Searching among crystals of space group R-3m for a crystal with a set longitudinal speed of sound

Goal: one of 12 crystals of space group R-3m with a longitudinal speed of sound of 5.2 km/s, within 0.2 km/s. Candidates are calculated singly with PBEsol in VASP.

From earlier calculations I already have the mean nearest-neighbour distance for every candidate:

```
candidate  mean nearest-neighbour distance (Å)
InTlS2                                    2.77
CdSnS2                                    2.76
ZrSi5N8                                   1.84
Ta2NbB6                                   2.00
Al2SbP                                    2.61
Cu7AgO4                                   1.85
ZrTaSi2                                   2.59
V2O3                                      1.76
In2SbP                                    2.81
YHf2B6                                    2.06
YZrN2                                     2.31
KCoO2                                     2.10
```

For crystals of space group R-3m, earlier results link a larger mean nearest-neighbour distance to a lower value of longitudinal speed of sound in most cases. I pick candidates with this in mind.

1. The search begins with In2SbP. Its longitudinal speed of sound is 3.8 km/s.
2. Too low, so I move to a smaller mean nearest-neighbour distance and pick ZrTaSi2 (2.59 Å). The result is 5.4 km/s.

The search ends with ZrTaSi2, which gives 5.4 km/s. I needed two runs.